A target density among crystals of space group Cm

Which of 17 crystals of space group Cm has a density of 5.272 g/cm³, within 0.200 g/cm³? We calculate the density for one candidate at a time, using PET-OMat-S in UPET.

We start from what is known. The following table lists the mean atomic mass of each candidate.

```
candidate       mean atomic mass (u)
Si3Pb5C2                      114.43
Al4GaAs5                       55.23
Ta2Nb2AsP3                     89.44
Ge2BiSbS5                      70.70
Al2GaIn3N6                     46.02
AlGa5N6                        38.30
Zn6TeSe3S2                     68.41
Ga5In2Sb5As2                   95.49
Ge5C3                          49.90
TaBiSe4                       117.64
SrMg2Al2                       38.04
Zr3Hf3N4                       86.52
Ta2NbCN2                       82.47
HfVSi8C10                      28.71
Ta3Nb3As5P                    102.26
AlGa2Cd3As3Se3                 80.44
LaLuTa2S8                      77.69
```

Earlier results for crystals of space group Cm show that those with a higher mean atomic mass mostly have a higher density. We use this to guide the choice.

Our first calculation is for TaBiSe4. The density is 6.557 g/cm³.

We are above the target, so the next crystal should have a lower mean atomic mass. Ga5In2Sb5As2 fits, with 95.49 u, and gives 5.312 g/cm³.

The result lies within the tolerance, so we have found the crystal we wanted after two runs.